Using SIESTA 5.4.2 with BLYP, we calculate the Debye temperature of 12 crystals of three elements one at a time, until one reaches 496 K within 10 K.

For each candidate, the mean nearest-neighbour distance from earlier calculations is as follows.

```
candidate         structure  mean nearest-neighbour distance (Å)
NaTaO3     cubic perovskite                                2.168
CaZrP2                 R-3m                                2.767
Sc2PBr3              P4/mmm                                2.702
TaAgO3     cubic perovskite                                2.181
MgZrN2                 P3m1                                2.125
Al4AsP3                 R3m                                2.433
CaZrSb2                R-3m                                3.060
Zn4SO3                P-43m                                2.095
Zn2SO                 P-4m2                                2.161
Sc2PI3               P4/mmm                                2.884
KTaO3      cubic perovskite                                2.196
B3PN2                  Imm2                                1.669
```

Among crystals of three elements, a larger mean nearest-neighbour distance has mostly gone with a lower Debye temperature in earlier results, and the search uses this as a guide.

Starting from NaTaO3, the calculated Debye temperature is 580 K.

With the result too high, we turn to KTaO3, which has a larger mean nearest-neighbour distance (2.196 Å). Result: 589 K.

Against expectation, KTaO3 took the value away from the target. Clearly more than mean nearest-neighbour distance matters here, and the search goes on. With the result too high, we turn to Al4AsP3, which has a larger mean nearest-neighbour distance (2.433 Å). Result: 502 K.

With this result, the crystal that was looked for is found after three runs.